Search over pressure for a target volume per atom in BaTiO3 (P4mm)

The aim here is to find the pressure at which the volume per atom of BaTiO3 (P4mm) reaches 12.30 Å³ within 0.03 Å³, using r2SCAN calculations in the unnamed plane-wave code. Runs are available at -2, -1, 0, 1.8, 4.2, 7, 9, 18, 30, 45, 50, 60 and 75 GPa and at no other settings, which means the setting in question can only be one of these.

The search begins at 0 GPa, where the result is 12.98 Å³.

It is known that pressure lowers the volume per atom. With the current value too high, this pointed the search toward 18 GPa, and the run there gave 11.73 Å³.

From a straight line through the last two runs, the target should be reached at about 9.8 GPa. The next run is therefore made at 9 GPa, the nearest setting available, and gives 12.22 Å³.

A linear estimate from the last two results places the target near 7.5 GPa. The closest setting available is 7 GPa, where the value is 12.36 Å³.

The search ended without a setting inside the tolerance. Between the neighbouring settings 7 GPa and 9 GPa, the results bracket 12.30 Å³, yet both miss it by too much. The closest is 7 GPa with 12.36 Å³, while linear interpolation places the target near 7.9 GPa.